The task is to find, among 9 crystals of four elements, a crystal whose effective electron mass is 1.0 mₑ within 0.1 mₑ. Calculations with RPBE in PySCF 2.15.1 treat one candidate after another. Each crystal structure had been relaxed with PBE beforehand.

The table lists the minimum direct gap of every candidate, taken from earlier calculations.

```
candidate   structure  minimum direct gap (eV)
KYTi2O6          Amm2                    2.791
YScInN3          P3m1                    2.091
Al3Ga2InN6       P3m1                    1.356
YAl3Ga2N6        P3m1                    2.508
YScAlN3          P3m1                    1.574
YScGaN3          P3m1                    1.886
ScAl3Ga2N6       P3m1                    2.969
BaZr2SnO6        Amm2                    3.545
KLaTi2O6         Amm2                    2.512
```

Within crystals of four elements, earlier results link a larger minimum direct gap to a larger effective electron mass in most cases. This points the search to the next candidate.

Starting with YScInN3, we obtain an effective electron mass of 0.5 mₑ.

The last value is too low. A larger minimum direct gap points to KYTi2O6, at 2.791 eV, which gives 1.8 mₑ.

A straight line through the last two results puts the target at a minimum direct gap of about 2.360 eV. Of the remaining candidates, YAl3Ga2N6 comes nearest, with 2.508 eV, and it gives 0.3 mₑ.

The last two results, joined by a straight line, reach the target at a minimum direct gap of about 2.640 eV. Next comes KLaTi2O6, the closest left at 2.512 eV, which gives 1.0 mₑ.

This result lies within the tolerance, which identifies the crystal being searched for.